For MoSe2 (single layer), the share of Se replaced by S giving an electron affinity of 4.139 eV within 0.020 eV is located with PBEsol calculations in PySCF 2.15.1. Prior to these calculations, the structures had been relaxed with PBE. Only 0, 33.3, 66.7 and 100 % are supported as settings for new runs.

The calculation at 100 % yields 4.329 eV.

The opening run at the outermost setting gave too high a value. The search was accordingly continued on the only side left, with 33.3 %, for which 4.001 eV was obtained.

Linear estimation from the last two runs gives about 61 %. The run is made at 66.7 %, the closest available, with the result 4.138 eV.

Since the target is reached within the tolerance, the search is complete.